We search 9 crystals that contain zinc for a crystal whose maximum zone-centre phonon frequency without LO shift is 569 cm⁻¹ to within 20 cm⁻¹. Each candidate is calculated separately with PBEsol, using VASP 6.6.1. The volume per atom of each candidate is known from earlier calculations and is listed in the table below.

| candidate | structure | volume per atom (Å³) |
|---|---|---|
| Zn3CdO4 | P3m1 | 12.8 |
| MgZn2S3 | R3m | 20.3 |
| Rb2BaZnF6 | P4/mmm | 20.4 |
| ZnSiAs2 | I-42d | 21.4 |
| Zn3Te2Se | Imm2 | 26.0 |
| Zn2CdSeS2 | Imm2 | 22.0 |
| MgZnTeSe | P3m1 | 27.3 |
| Zn2CdSb2 | P-3m1 | 23.4 |
| ZnHg3Se4 | Amm2 | 27.3 |

We can use a trend from earlier results for crystals that contain zinc: those with a larger volume per atom mostly show a lower maximum zone-centre phonon frequency without LO shift.

Zn3Te2Se is the first candidate. Its result is 215 cm⁻¹. This is too low, so we move to a crystal with a smaller volume per atom: Zn3CdO4, with 12.8 Å³. It gives 564 cm⁻¹. This crystal therefore meets the target of 569 cm⁻¹, and the search is complete.